At which biaxial strain in the (111) plane does the volume per atom of ThB12 (Fm-3m) reach 8.550 Å³, within 0.020 Å³? We answer this with CHGNet 0.3.0 calculations in the chgnet package. The calculations are limited to a fixed set of settings, namely -1.2, 0, +1.2 and +2.4 %.

The first run, at 0 %, gives 8.431 Å³. So far the value is too low. Since stretching a crystal usually gives it more volume, the next run moves to the side that this points to, with +1.2 %, and gives 8.553 Å³. The result falls within the tolerance, which completes the search in two runs.